Task: find which of 11 crystals that contain indium has a band gap of 0.413 eV, within 0.020 eV. The band gap is calculated for one candidate at a time, with PBE+D3(BJ) in VASP. The candidates and their formation energy, as found in earlier calculations, are as follows.

```
candidate     structure  formation energy (eV/atom)
GaIn5Bi5Sb         Pmm2                        0.00
LaInTe3            P3m1                       -0.83
InBBiN               Cm                        0.39
InBSb2               R3                        0.39
InAs3Se3S3          R3m                       -0.23
MgIn2SiO6         P-6m2                       -1.99
In2Te2S            R-3m                       -0.30
In6TeSe2S3           Cm                       -0.48
In6Te4SeS            Cm                       -0.34
AlIn4SbAs2P2         C2                       -0.19
InCdAu2Sn         P-6m2                       -0.16
```

Guide for the choice: among crystals that contain indium, a higher formation energy has mostly come with a smaller band gap in earlier results. We start with InBBiN. Result: 0.000 eV. Too low. Next is a crystal with a lower formation energy: LaInTe3, at -0.83 eV/atom. It gives 0.668 eV. The last two results, on a straight line, point to a formation energy of about -0.36 eV/atom. In6Te4SeS (-0.34 eV/atom) is nearest and gives 0.407 eV. The target was 0.413 eV. This crystal meets it, so the search stops.